This page records a search among 9 films with (11-20) faces for an electron affinity of 3.624 eV (tolerance 0.080 eV). Each candidate was calculated individually with PBE as implemented in the unnamed plane-wave code. Earlier calculations provide the band gap for every candidate, as given in the following table.

| candidate | crystal structure | film | band gap (eV) |
|---|---|---|---|
| CdHgS2(11-20) | R3m | 6.3 Å | 1.285 |
| MgS2(11-20) | R-3m | 21.9 Å | 0.969 |
| NaCuCl2(11-20) | P3m1 | 4.1 Å | 2.011 |
| AlGaIn2P4(11-20) | P3m1 | 10.1 Å | 1.541 |
| Ge2Sn(11-20) | P-3m1 | 8.6 Å, H-capped | 0.555 |
| LuYSe2F2(11-20) | R-3m | 4.0 Å | 2.663 |
| MgGeN2(11-20) | P3m1 | 9.7 Å | 0.756 |
| CaClF(11-20) | P6_3/mmc | 9.8 Å | 4.951 |
| AlGa2AsP2(11-20) | P3m1 | 5.9 Å | 0.474 |

In earlier results for films with (11-20) faces, crystals with a larger band gap have mostly shown a smaller electron affinity. This observation is used to choose among the candidates.

Starting with MgGeN2(11-20), the result is 4.088 eV. To lower the result, a candidate with a larger band gap is needed. AlGaIn2P4(11-20), at 1.541 eV, gives 3.869 eV. Linear estimate from the last two results: a band gap of about 2.419 eV. The closest remaining candidate is LuYSe2F2(11-20), at 2.663 eV. It gives 3.626 eV. The result falls within the tolerance, so this crystal is the one that was looked for, and the search ends after three runs.